Searching crystals of three elements for a given mean nearest-neighbour distance

Which of 13 crystals of three elements has a mean nearest-neighbour distance of 2.102 Å, within 0.030 Å? Candidates are calculated one by one with PBE in the unnamed plane-wave code. The mean atomic mass is already known for every candidate:

```
candidate	structure	mean atomic mass (u)
Al5CoNi4	P4/m	43
AlPO4	P3_121	20
GeSn2N4	R3m	52
Al2GaAs3	Imm2	58
AlInO3	C2/m	38
Sc4AlN5	I4/mmm	28
CaRuO3	cubic perovskite	38
TaAgS3	Cmcm	77
AlBP2	Cm	25
Ga4Te5S	P1	95
GaInO3	R32	47
CuPd5Sn6	P-3m1	109
Hf3TiO8	P-4m2	59
```

Earlier results for crystals of three elements show that a higher mean atomic mass mostly goes with a larger mean nearest-neighbour distance. This guides the choice.

The first candidate is Sc4AlN5. Its mean nearest-neighbour distance comes out as 2.149 Å. Above target, so AlBP2 is chosen for its lower mean atomic mass of 25 u. It yields 2.087 Å. With this result, the crystal sought is identified.